Which of the 12 crystals of space group R-3c has a volume per atom of 9.12 Å³, within 0.20 Å³? To answer this, candidates were calculated one after another with r2SCAN in VASP.

For each candidate the mean atomic mass is already available, and the values are listed below.

```
candidate  mean atomic mass (u)
Ni3C                      47.02
LiTaO3                    47.18
CdSiO3                    37.70
MgSiO3                    20.08
Lu2Te3                   146.55
Lu2O3                     79.59
CrF3                      27.25
ScBiO3                    60.39
AgSbO3                    55.53
GaBO3                     25.71
Hf3N2                    112.70
AgPO3                     37.37
```

Among crystals of space group R-3c, earlier results show that a higher mean atomic mass generally goes with a larger volume per atom. This trend guided the choice of candidates.

For the first candidate, Lu2O3, the calculation gave 13.73 Å³. The result lies above the target. The next candidate, AgSbO3, has a lower mean atomic mass (55.53 u) and gave 11.91 Å³. With the result above the target, the search moved to CdSiO3, whose mean atomic mass is lower at 37.70 u, and obtained 9.22 Å³. This crystal thus satisfies the target of 9.12 Å³ and concludes the search.